# Using the biaxial strain in the (0001) plane to reach a given strain normal to the plane for Ga4InN5 (R-3m)

For Ga4InN5 (R-3m), which biaxial strain in the (0001) plane gives a strain normal to the plane of 0.20 %, to within 0.04 %? Calculations with PBEsol, run in the unnamed code, will tell us. The runs are restricted to -1, -0.5, +0.5 and +1 %, and no other settings can be used.

At +0.5 %, the first calculation gives -0.19 %. Our value is too low. It is known that a crystal that is stretched in a plane usually gets thinner across it, so the search continues with -0.5 %. This gives 0.20 %. As this falls within the tolerance, we stop the search, having made two runs in total.